## Searching crystals of space group C2/m that contain oxygen for a target Debye temperature

In this example we had 15 crystals of space group C2/m that contain oxygen and wanted to find one with a Debye temperature of 436.4 K, within 20.0 K. We calculated the Debye temperature with MACE-MPA-0 in MACE 0.3.16, one candidate at a time. The following table shows the mean nearest-neighbour distance for each candidate, taken from earlier calculations.

| candidate | mean nearest-neighbour distance (Å) |
|---|---|
| Al4SiO8 | 1.781 |
| Y4PIO4 | 2.392 |
| CdCu2SnO4 | 1.940 |
| Na5Li2AgO4 | 2.140 |
| Sc4GeO8 | 1.988 |
| Ti3GeO8 | 1.936 |
| YScSi2O7 | 1.741 |
| Y2O3 | 2.251 |
| Hf2SiGeO8 | 1.875 |
| Ca2LaTaO6 | 2.118 |
| Sr2NbRuO6 | 2.128 |
| Hf3WO8 | 2.083 |
| TiSiSn2O8 | 1.893 |
| TiZnO3 | 1.873 |
| Cs2CuAuO2 | 2.268 |

We used a trend seen in earlier results for crystals of space group C2/m that contain oxygen: those with a larger mean nearest-neighbour distance mostly had a lower Debye temperature. This guided which candidate we picked.

1. We started with Sc4GeO8. Its Debye temperature was 527.5 K.
2. The result was above the target. We therefore picked Hf3WO8, with a larger mean nearest-neighbour distance of 2.083 Å, and got 417.0 K.

That was close enough, and we had found the crystal we were after.